### Finding the biaxial strain in the (001) plane that gives Si7GeSn4 (Pm) a wanted mean nearest-neighbour distance

Question: what biaxial strain in the (001) plane gives Si7GeSn4 (Pm) a mean nearest-neighbour distance of 2.397 Å, within 0.002 Å? Runs at several settings with PBEsol in GPAW 26.7.0 answer it. The calculations are limited to -3, -2, -1 and 0 %, and no other settings are possible.

At 0 % the result is 2.430 Å.

Current value: too high. Because stretching a crystal usually moves its atoms apart, the search moves toward -2 %. Result: 2.407 Å.

A linear estimate through the two latest runs points to about -2.9 %. Taking the nearest setting, -3 %, we obtain 2.396 Å.

The result falls within the tolerance. No further runs are needed.